**Finding the share of As replaced by P that gives ZnGeAs2 (I-42d) a chosen lattice parameter c**

At which share of As replaced by P does the lattice parameter c of ZnGeAs2 (I-42d) come to 10.8473 Å, within 0.0200 Å? Calculations with r2SCAN in VASP give the answer. Calculations are available only at the following settings: 0, 25, 50, 75 and 100 %.

The first run, at 0 %, gives 11.2076 Å. The first run was made at an extreme setting, and the result was above the target. Only one side of the range is left to try. With 25 % the value is 11.0819 Å. A linear estimate from the last two runs puts the target near 72 %. We use the closest available setting, 75 %, and get 10.8409 Å. The result lies within the tolerance, and no further runs are needed.

The following table gathers the runs discussed above and keeps the order in which they were made.

| share replaced (%) | c (Å) |
|---|---|
| 0 | 11.2076 |
| 25 | 11.0819 |
| 75 | 10.8409 |